At which biaxial strain in the (010) plane does the density of Al2Ga2SbAs2P (Aem2) come to 4.347 g/cm³ within 0.010 g/cm³? This was determined from a series of MACE-MPA-0 calculations performed with MACE. Runs are available at -4.5, -3, -1.5 and 0 % and at no other settings.

Starting at 0 %, we obtain 4.267 g/cm³. Given that stretching a crystal usually lowers its density, and that the value found so far is too low, the search continues at -1.5 %. The result there is 4.350 g/cm³. As this falls within the tolerance, the search stops, having taken two runs in total.